This search looks for the biaxial strain in the (110) plane giving TiRe2Mo (Heusler) a density of 14.304 g/cm³, with a tolerance of 0.030 g/cm³. Each run is a PET-OMat-S calculation in UPET. The set-up allows -3, -2, -1 and 0 % only, so any answer has to come from one of these.

A first calculation at -2 % comes out at 14.378 g/cm³.
-1 % was chosen next because stretching a crystal usually lowers its density and the last value was too high. It comes out at 14.207 g/cm³.
No setting hits the target. -2 % and -1 % are neighbours and 14.304 g/cm³ lies between their results, but neither is within the tolerance. Closest is -2 % at 14.378 g/cm³. A straight line between the two reaches 14.304 g/cm³ at about -1.6 %.